**Matching a set maximum zone-centre phonon frequency without LO shift within crystals that contain strontium**

Among 12 crystals that contain strontium, one with a maximum zone-centre phonon frequency without LO shift within 20 cm⁻¹ of 156 cm⁻¹ is sought. Calculations with r2SCAN in the unnamed code are run for one candidate at a time.

From earlier calculations, the candidates have the following values of the volume per atom.

```json
[
  {"candidate": "SrSnO3 (R-3c)", "volume per atom (Å³)": 13.269},
  {"candidate": "SrZnSn2O6 (P4/mmm)", "volume per atom (Å³)": 12.951},
  {"candidate": "BaSr2Zr3O9 (P-3m1)", "volume per atom (Å³)": 14.472},
  {"candidate": "BaSr2Ti3O9 (P-3m1)", "volume per atom (Å³)": 12.205},
  {"candidate": "BaSrCu2S2F2 (P4mm)", "volume per atom (Å³)": 17.864},
  {"candidate": "SrCuP (P6_3/mmc)", "volume per atom (Å³)": 20.694},
  {"candidate": "Sr4GeSnO8 (C2/m)", "volume per atom (Å³)": 13.838},
  {"candidate": "NaSrIn2 (Heusler)", "volume per atom (Å³)": 29.764},
  {"candidate": "Sr3TaIn3Si2O14 (P321)", "volume per atom (Å³)": 14.448},
  {"candidate": "Sr2HfSnO6 (I4/m)", "volume per atom (Å³)": 13.463},
  {"candidate": "SrCaO4 (I422)", "volume per atom (Å³)": 12.595},
  {"candidate": "BaSrZr2O6 (Fm-3m)", "volume per atom (Å³)": 14.577}
]
```

The choice of candidates follows a pattern seen in earlier results for crystals that contain strontium: a larger volume per atom mostly comes with a lower maximum zone-centre phonon frequency without LO shift.

First in line is BaSr2Ti3O9, with a maximum zone-centre phonon frequency without LO shift of 801 cm⁻¹.

That is too high, so a crystal with a larger volume per atom comes next: NaSrIn2, with 29.764 Å³. It gives 149 cm⁻¹.

With this result, the search has found its crystal.